Searching crystals that contain oxygen for a target density

We want a crystal among 10 crystals that contain oxygen whose density is 3.693 g/cm³ to within 0.100 g/cm³. Each candidate is calculated separately with r2SCAN in the unnamed plane-wave code. The candidates and their known mean atomic masses:

| candidate | structure | mean atomic mass (u) |
|---|---|---|
| NaCa2V3O10 | P4/mmm | 26.00 |
| SnSiO4 | P-42_1m | 35.13 |
| Ca2TaBiO6 | Pmm2 | 56.61 |
| Ba3HfPb2O9 | P4/mmm | 76.59 |
| ZrHfSiGeO8 | Pmmm | 41.54 |
| GeSn3O8 | P2/m | 46.40 |
| ZrHfNbVO8 | I-4 | 45.13 |
| ZnIn2O4 | spinel | 51.29 |
| LuVO4 | I4_1/a | 48.32 |
| MoSeO6 | Cmmm | 33.86 |

In earlier results on crystals that contain oxygen, the density was mostly higher for those with a higher mean atomic mass. This trend guides the choice. The first candidate is SnSiO4, with a density of 5.944 g/cm³. This is too high, so the next candidate has a lower mean atomic mass: NaCa2V3O10, at 26.00 u. It gives 3.625 g/cm³. That matches the target of 3.693 g/cm³, and the search among the crystals stops here.